The lattice parameter a of K2ScTlBr6 (Fm-3m) as a function of pressure: locating the target

We want the pressure at which the lattice parameter a of K2ScTlBr6 (Fm-3m) comes to 10.976 Å, give or take 0.040 Å, and we are finding it with PBEsol in VASP 6.6.1. We can carry out the calculations at 0, 2, 4 and 8 GPa, and at no other settings.

Starting from 8 GPa, we get 10.539 Å. So far the result is too low. Since pressure usually shortens the lattice parameters, we moved to 2 GPa next, and that gave 11.071 Å. A linear estimate from the last two runs points to about 3.1 GPa. The nearest available setting is 4 GPa, and it gives 10.850 Å. We have run out of settings to try. 2 GPa and 4 GPa sit next to each other and their results straddle 10.976 Å, but neither is close enough. The better of the two is 2 GPa, giving 11.071 Å. A linear estimate places the target near 2.9 GPa.